Search for the biaxial strain in the (001) plane that brings the in-plane stress of Na2MgGeO4 (C2/m) to −3.893 GPa, within 0.800 GPa, using PBEsol calculations in VASP. Possible settings for the runs: -3, -1.5, +1.5 and +3 % only.

At +1.5 % the result is 3.542 GPa.
As the value is too high and more stretching needs more tensile stress, the search moves to −1.5 %. This gives −4.166 GPa.
Inside the tolerance, so search finished. Total: two runs.